# On the thickness of a film with (110) faces at which ScN (rock salt) attains a set surface energy

Target: a surface energy of 2.48 J/m² for ScN (rock salt), within 0.01 J/m², reached by adjusting the thickness of a film with (110) faces. Each run is a PBE calculation in VASP. Only the settings 6.4, 9.6, 12.8 and 16 Å can be used for runs.

First, 9.6 Å is tried, giving 2.60 J/m². Too high. Since one run does not show which way to go, 6.4 Å is tried next and gives 2.48 J/m². With this, the target of 2.48 J/m² is matched within the tolerance. The search ends here.